The band gap of Al2SeS (R3m) is to be brought to 1.63 eV, within 0.02 eV, by a suitable choice of pressure. The calculations use HSE06 in VASP 6.6.1. Structural relaxation had been done earlier, with PBE+D3(BJ). Runs are possible at 0, 1.5, 3 and 4.5 GPa, and not at any setting in between.

At 1.5 GPa, the first run yields 1.78 eV.

This lies above the target. To see which way the value moves, a second run is made at 3 GPa, which gives 1.64 eV.

This meets the target of 1.63 eV within the tolerance, and no further runs are needed.